For ScAlIn2O6 (R3), we look for the strain along [0001] under uniaxial stress giving a volume per atom of 11.111 Å³, accepting results within 0.009 Å³. The calculations use PBEsol in Quantum ESPRESSO. Calculations can be carried out only at -1, 0, +1 and +2 %, so any answer is restricted to these settings.

We start at +2 %, which gives 11.292 Å³. At this point the result is too high. It is known that stretching a crystal usually gives it more volume, so the search moves to 0 %, obtaining 11.171 Å³.

A linear estimate from the last two results puts the target at roughly -1.0 %, so the next run is at -1 %. It gives 11.111 Å³. With this value inside the tolerance, the workflow finishes.